### Search among crystals of space group R-3m that contain bismuth for a given Fermi velocity

Goal: a Fermi velocity of 5.586 ×10⁵ m/s, within 0.200 ×10⁵ m/s, among 11 crystals of space group R-3m that contain bismuth. One candidate per run, calculated with PBE in GPAW. Candidates and their known mean atomic mass:

```
candidate	mean atomic mass (u)
GaInBi2	150.63
Cd2BiCl	117.31
GaBi	139.35
Hg2BiBr	172.52
BiTe	168.29
SnBi	163.84
AlInBi2	139.94
InBi	161.90
CaZrBi2	137.32
TaBiS2	113.51
ScAlBi2	122.47
```

Earlier results for crystals of space group R-3m that contain bismuth indicate that those with a higher mean atomic mass mostly have a higher Fermi velocity, and the search uses this.

The first candidate is ScAlBi2, with a Fermi velocity of 5.078 ×10⁵ m/s.

This is too low, so the next candidate has a higher mean atomic mass: CaZrBi2, with 137.32 u. It gives 5.454 ×10⁵ m/s.

This is the crystal being looked for. The search ends after two runs.